We searched 10 point defects in crystals that contain cadmium for a change in volume per atom of 6.777 % within 0.200 %, running LDA in SIESTA 5.4.2 on one candidate at a time.

Each candidate's distance to the site's neighbours, taken from earlier calculations, is given in the table.

| candidate | crystal structure | defect | mean distance to neighbours (Å) |
|---|---|---|---|
| Cd5Se2S3 | R3m | 16.7% Cl | 2.730 |
| CdSn5O6 | Pmm2 | F-doped, cell of 24 atoms | 2.369 |
| CdTe | R3m | 6.25% Cl, +1% biaxial strain in the (111) plane | 2.775 |
| CdS | rock salt | 6.25% Sb | 2.704 |
| Cd4PbSe5 | Imm2 | 12.5% Al | 2.404 |
| CdAs2 | I4_122 | Cu-doped, cell of 24 atoms | 2.438 |
| MgZn2CdS4 | Amm2 | In-doped, cell of 32 atoms | 2.613 |
| Mg3ZnCd2Se6 | Cm | 8.33% P | 2.467 |
| CdZnS2 | P3m1 | 12.5% I | 2.936 |
| CdCu2SnTe4 | I-42m | Ag-doped, cell of 32 atoms | 2.710 |

Among point defects in crystals that contain cadmium, earlier results had shown that the change in volume per atom was mostly larger where the distance to the site's neighbours was larger. We used this to pick candidates.

1. The first candidate was F-doped CdSn5O6, with a change in volume per atom of 0.043 %.
2. This was too low, so the next candidate had a larger distance to the site's neighbours: CdTe with 6.25% Cl, at 2.775 Å. It gave -0.467 %.
3. CdTe with 6.25% Cl did not follow the rule of thumb, and its result moved away from the target. The distance to the site's neighbours was clearly not all that mattered, and we kept going. To bring the value up, we picked CdZnS2 with 12.5% I, with a larger distance to the site's neighbours of 2.936 Å, and obtained 6.800 %.

This was the crystal the search had been looking for, found after three runs.